Which strain along [100] under uniaxial stress gives Zr2SiGeO8 (I-4) a uniaxial stress of 6.170 GPa, within 0.600 GPa? Runs with rigid-ion Morse in LAMMPS settle the question. Calculations are available only at the following settings: -1.6, -0.8, +0.8 and +1.6 %.

The run at +0.8 % comes first and gives 3.006 GPa.

Because more stretching needs more tensile stress and the value so far is too low, +1.6 % is the setting to try next. It gives 5.980 GPa.

The target of 6.170 GPa is thus met within the tolerance, and the search stops here.